### Target lattice parameter a of Li4H8Br3ClO4 (Pm) and the corresponding share of Br replaced by I

We require the share of Br replaced by I that brings the lattice parameter a of Li4H8Br3ClO4 (Pm) to 5.54 Å (tolerance 0.02 Å). Runs were made with VASP 6.6.1 at the PBEsol level. For this study, calculations are possible at 0, 33.3, 66.7 and 100 % and at no other setting.

A first calculation at 33.3 % yields 5.66 Å. The result exceeds the target, but one run cannot show the trend. A second run at 100 % gives 5.85 Å. The last step went the wrong way, so the next run was at 0 %, on the other side. It gives 5.53 Å. This is within tolerance of the target, so the search ends after three runs.